The question here is at which pressure the Fermi velocity of HfN (rock salt) reaches 11.04 ×10⁵ m/s, within 0.01 ×10⁵ m/s. We answer it with PBEsol calculations in ABINIT. The list of possible settings is short: 0, 1.5, 3 and 6 GPa. Nothing outside that list can be run.

A first run at 1.5 GPa gives 11.09 ×10⁵ m/s. The result is too high, and we need a second point to know which way to move. At 3 GPa we get 11.14 ×10⁵ m/s. Putting a straight line through the last two results puts the target at roughly 0.0 GPa. The closest setting is 0 GPa, and there we get 11.04 ×10⁵ m/s. This is close enough to 11.04 ×10⁵ m/s, and we can stop after three runs.